The aim is to find, among 11 crystals of space group F-43m, one with a static permittivity of 5.2, within 0.4. Candidates are calculated one by one with PBE in Quantum ESPRESSO 7.5.

The table lists the band gap of every candidate, taken from earlier calculations.

```
candidate,band gap (eV)
TiSiO4,4.034
KNaTiF6,4.793
CsRbGeF6,5.977
KAgSiF6,3.289
KNaNbSbO6,2.268
SiGeO4,4.101
CsRbKScH6,2.891
RbNaTiF6,4.779
TiGeO4,4.292
ZrSiO4,4.908
MgSc4ZnN4F4,1.860
```

For crystals of space group F-43m, previous results link a larger band gap to a lower static permittivity in most cases, which informs the next choice. For KAgSiF6, the first candidate, the static permittivity comes out as 7.0. This is too high, so the next candidate has a larger band gap: TiSiO4, with 4.034 eV. It gives 5.0. This crystal meets the criterion, so no further candidates are checked.